**Search among crystals that contain aluminium for a specified minimum direct gap**

A crystal with a minimum direct gap of 1.737 eV, within a tolerance of 0.100 eV, is sought among 10 crystals that contain aluminium. Calculations are performed one crystal at a time, with SCAN in VASP 6.6.1. The geometries were taken from an earlier relaxation with PBEsol.

Known values of the mean atomic mass for all candidates are given in the following table.

| candidate | structure | mean atomic mass (u) |
|---|---|---|
| Al5SbAs2P2 | I-4m2 | 46.85 |
| Al5InN6 | C2/m | 27.81 |
| ZnAlGaO4 | R3m | 32.30 |
| LaAlO3 | I4/mcm | 42.78 |
| Al5InN6 | P3m1 | 27.81 |
| Al2Ga3As2P3 | R3m | 50.59 |
| AlInCu2O4 | P-3m1 | 41.61 |
| ScAl2InO6 | R3 | 30.97 |
| Al4GaSb3P2 | R3m | 60.49 |
| AlGaInSb3 | Pmm2 | 96.13 |

Earlier results for crystals that contain aluminium show that those with a higher mean atomic mass mostly have a smaller minimum direct gap. This is used to guide the choice of candidates.

Starting with ScAl2InO6, a value of 4.148 eV was obtained. Since the value was above the target, Al2Ga3As2P3 was tried next, with a higher mean atomic mass of 50.59 u. The result was 1.547 eV. Joining the last two results by a straight line, the target corresponds to a mean atomic mass of approximately 49.16 u. The calculation for Al5SbAs2P2, the nearest remaining candidate at 46.85 u, gave 1.260 eV. Contrary to expectation, Al5SbAs2P2 gave a result further from the target, so the mean atomic mass cannot serve as the sole guide. Further candidates are considered. As the last result is too low, AlInCu2O4, with a lower mean atomic mass (41.61 u), was calculated next and gave 1.805 eV. This crystal reproduces 1.737 eV within the tolerance and is therefore the one that was looked for.